### Which share of Li replaced by Na brings the volume per atom of LiGe2N3 (Cmc2_1) to its target value

Our aim was to locate the share of Li replaced by Na at which LiGe2N3 (Cmc2_1) has a volume per atom of 11.84 Å³, allowing a deviation of 0.06 Å³, and we did this through a series of PBE calculations in CP2K 2026.2. The set of settings we were able to run comprises 0, 25, 50 and 100 % and nothing else.

Our starting point was 0 %, where the calculation gave 11.44 Å³. After the first run, made at an extreme of the range, came out too low, the direction of the search was fixed, and the following run at 50 % produced 12.11 Å³.

Following a straight line through the previous two results, we expected to meet the target at about 30 %. The closest available setting, 25 %, gave 11.81 Å³. That is close enough to the target of 11.84 Å³, and no further runs were needed.

The runs discussed in this report are summarised below, arranged in the order in which they were performed.

```json
[
  {"share replaced (%)": 0, "volume per atom (Å³)": 11.44},
  {"share replaced (%)": 50, "volume per atom (Å³)": 12.11},
  {"share replaced (%)": 25, "volume per atom (Å³)": 11.81}
]
```